**Strain along [001] under uniaxial stress as a means of setting the mean nearest-neighbour distance of TaWMo2Se8 (Cm)**

Using tblite at the GFN1-xTB level, we search for the strain along [001] under uniaxial stress at which TaWMo2Se8 (Cm) attains a mean nearest-neighbour distance of 2.5453 Å, to within 0.0005 Å. The settings considered here are limited to 0, +0.75, +1.5 and +2.25 %.

The first calculation, at +2.25 %, gives 2.5517 Å.

The result to date is too high. It is established that stretching a crystal usually moves its atoms apart, so the search continues with +0.75 %, for which a value of 2.5452 Å is obtained.

As this matches 2.5453 Å within the tolerance, the procedure is complete after two runs.